**Screening films that contain antimony for a specified minimum direct gap**

Calculations with r2SCAN in the unnamed plane-wave code were used to find, among 16 films that contain antimony, one whose minimum direct gap is 0.813 eV, within 0.100 eV. One candidate was calculated at a time. For each candidate the mean nearest-neighbour distance was known beforehand from earlier calculations, as shown in the following table.

```json
[
  {"candidate": "KSbO3(10-11)", "crystal structure": "R-3", "film": "4.5 Å", "mean nearest-neighbour distance (Å)": 2.07},
  {"candidate": "InSb(110)", "crystal structure": "zinc blende", "film": "14.1 Å", "mean nearest-neighbour distance (Å)": 2.83},
  {"candidate": "In5Sb2AsP2(11-20)", "crystal structure": "R3m", "film": "4.4 Å", "mean nearest-neighbour distance (Å)": 2.59},
  {"candidate": "Sr2GaSbO6(100)", "crystal structure": "I4/m", "film": "5.5 Å", "mean nearest-neighbour distance (Å)": 1.99},
  {"candidate": "AlGaSbP(11-20)", "crystal structure": "R3m", "film": "6.3 Å", "mean nearest-neighbour distance (Å)": 2.43},
  {"candidate": "Al2Ga3SbP4(11-20)", "crystal structure": "R3m", "film": "3.9 Å", "mean nearest-neighbour distance (Å)": 2.32},
  {"candidate": "Zn7Al7Sb2P5S7(11-20)", "crystal structure": "–", "film": "13 Å, Sb at the surface", "mean nearest-neighbour distance (Å)": 2.31},
  {"candidate": "AlGaIn3Sb5(11-20)", "crystal structure": "R3m", "film": "6.8 Å", "mean nearest-neighbour distance (Å)": 2.74},
  {"candidate": "GaInSbAs(11-20)", "crystal structure": "R3m", "film": "6.5 Å", "mean nearest-neighbour distance (Å)": 2.57},
  {"candidate": "Al4GaSb5(100)", "crystal structure": "Imm2", "film": "4.3 Å", "mean nearest-neighbour distance (Å)": 2.61},
  {"candidate": "GaInSbN(11-20)", "crystal structure": "R3m", "film": "3.9 Å", "mean nearest-neighbour distance (Å)": 2.09},
  {"candidate": "Li9Bi2Sb(001)", "crystal structure": "Immm", "film": "7.0 Å", "mean nearest-neighbour distance (Å)": 2.74},
  {"candidate": "PaSb2(100)", "crystal structure": "P4/nmm", "film": "8.6 Å", "mean nearest-neighbour distance (Å)": 3.04},
  {"candidate": "In5Sb2P3(100)", "crystal structure": "Imm2", "film": "6.5 Å", "mean nearest-neighbour distance (Å)": 2.60},
  {"candidate": "Li2TaSbO6(11-20)", "crystal structure": "R-3", "film": "5.2 Å", "mean nearest-neighbour distance (Å)": 1.90},
  {"candidate": "KNa2SbS4(001)", "crystal structure": "I-42m", "film": "7.8 Å", "mean nearest-neighbour distance (Å)": 2.58}
]
```

Among films that contain antimony, earlier results indicate that the minimum direct gap is mostly smaller where the mean nearest-neighbour distance is larger. This served as a guide in the search.

The search was started with Al4GaSb5(100), which gave 1.694 eV.

To bring the result down, InSb(110) was taken next, as its mean nearest-neighbour distance of 2.83 Å is larger. It gave 0.795 eV.

The tolerance is met, so this is the crystal that was being looked for.